Among 8 crystals that contain aluminium, the aim is to find one with an elastic constant C12 of 36.42 GPa, within 3.00 GPa, by calculating the elastic constant C12 with LDA in SIESTA for one candidate after another.

The table below summarises the volume per atom of the candidates, known from earlier calculations.

| candidate | structure | volume per atom (Å³) |
|---|---|---|
| AlIn2P3 | I-4m2 | 23.4 |
| AlBN2 | P-4m2 | 7.9 |
| AlBP2 | P-4m2 | 15.6 |
| LiAlAg2 | Heusler | 14.8 |
| HfAlCu2 | Heusler | 14.0 |
| AlIn2As3 | P-3m1 | 21.0 |
| KAlO2 | Fd-3m | 15.5 |
| AlBAs2 | P-4m2 | 17.9 |

Among crystals that contain aluminium, a larger volume per atom has mostly gone with a lower elastic constant C12 in earlier results, and this guides the search.

For LiAlAg2, the first candidate, the result is 91.04 GPa. Next, because the value is too high, comes AlIn2As3, whose volume per atom of 21.0 Å³ is larger. Its result is 55.56 GPa. Too high a result calls for a larger volume per atom, and AlIn2P3, with 23.4 Å³, gives 34.24 GPa. Since this is within the tolerance of the target value, this crystal is the one that was looked for, found after three runs.